Which of the 9 crystals that contain magnesium has an elastic constant C33 of 125 GPa, within 6 GPa? We calculate the elastic constant C33 of one candidate after another with PET-OMat-S in UPET 0.3.1. We begin from the mean nearest-neighbour distances obtained in earlier calculations, shown for each candidate in the table that follows.

| candidate | structure | mean nearest-neighbour distance (Å) |
|---|---|---|
| Mg2ZnAs2 | P-4m2 | 2.61 |
| Mg4Cd4Se3S5 | R3m | 2.54 |
| MgTe | R3m | 2.82 |
| Mg2ZrHfS6 | R3 | 2.53 |
| CsMg4P3 | P4/mmm | 2.73 |
| MgTe | wurtzite | 2.82 |
| MgCo4S6 | R-3 | 2.29 |
| LuMgGa3In3 | P-4m2 | 3.08 |
| Mg2ReB6 | P6/mmm | 1.98 |

For crystals that contain magnesium, earlier results indicate that the mean nearest-neighbour distance and the elastic constant C33 mostly move in opposite directions, with a larger mean nearest-neighbour distance going with a lower elastic constant C33. We let this guide the search.

The search starts with MgCo4S6, for which the result is 202 GPa. The value is too high. A larger mean nearest-neighbour distance should help, so we take Mg2ZnAs2, whose mean nearest-neighbour distance is 2.61 Å, and obtain 99 GPa. The linear estimate from the last two results is a mean nearest-neighbour distance of roughly 2.53 Å. Among those left, Mg2ZrHfS6, at 2.53 Å, is nearest, and its calculation gives 111 GPa. After three runs, the search stops without finding the crystal it was meant to find. The rule behind the search and the values obtained so far place the wanted mean nearest-neighbour distance between 2.29 Å and 2.53 Å, but no remaining candidate has a mean nearest-neighbour distance in that range. Of the crystals computed, Mg2ZrHfS6 came closest, with 111 GPa.